### Finding the strain along [110] under uniaxial stress at which Cu2ZnSnS4 (I-42m) reaches a target volume per atom

To find out at which strain along [110] under uniaxial stress the volume per atom of Cu2ZnSnS4 (I-42m) equals 19.682 Å³ to within 0.006 Å³, a series of MACE-MPA-0+D3(BJ) calculations was run in MACE. Only the settings 0, +0.75, +1.5 and +2.25 % were available for the runs.

A first run was made at 0 % and gave 19.591 Å³. Physics gives a clear hint here: stretching a crystal usually gives it more volume. With the value too low, the next setting to try was +0.75 %, and it produced 19.636 Å³. According to a straight line through the last two points, the target lies at about +1.52 %. The nearest setting that can be used is +1.5 %, which gives 19.679 Å³. This meets the target of 19.682 Å³ within the tolerance, which brought the search to an end.

The table below lists all of the runs described above, in the order in which they were carried out.

```json
[
  {"strain (%)": 0, "volume per atom (Å³)": 19.591},
  {"strain (%)": 0.75, "volume per atom (Å³)": 19.636},
  {"strain (%)": 1.5, "volume per atom (Å³)": 19.679}
]
```